The task was to set the thickness of a hydrogen-capped film with (110) faces so that Si (diamond) had an electron affinity of 3.75 eV, within 0.02 eV. Calculations with vdW-DF-cx in SIESTA answered it. Runs were possible only at 5.8, 7.7, 9.6 and 11.5 Å.

First we tried 5.8 Å. That gave 3.43 eV. The first run sat at the edge of the available settings, and its value came out too low. That left one side to search. 7.7 Å came next and gave 3.62 eV. We had moved the right way, though not enough. A run at 11.5 Å gave 3.80 eV. The runs at 7.7 Å and 11.5 Å bracketed the target. The next run was at 9.6 Å, in between. It gave 3.74 eV. The target was 3.75 eV, and this result fell within the tolerance. The search ended.

The table below lists all runs in the order they were made.

| thickness (Å) | electron affinity (eV) |
|---|---|
| 5.8 | 3.43 |
| 7.7 | 3.62 |
| 11.5 | 3.80 |
| 9.6 | 3.74 |